The pressure at which ZrNb2N3 (P-3m1) reaches the wanted lattice parameter c

We looked for the pressure that brings the lattice parameter c of ZrNb2N3 (P-3m1) to 7.6461 Å, with a tolerance of 0.0030 Å, using PBEsol in Quantum ESPRESSO 7.5. The calculations could be done at 0, 2, 4, 6 and 8 GPa only.

The run at 0 GPa comes out at 7.6615 Å. So far the value is too high. We know that pressure usually shortens the lattice parameters, so the next step was 2 GPa, which gave 7.6453 Å. The result at 2 GPa, 7.6453 Å, is within the tolerance, so 2 GPa is our answer. The search took two runs. Interpolated from our runs, the setting for exactly 7.6461 Å is about 1.90 GPa.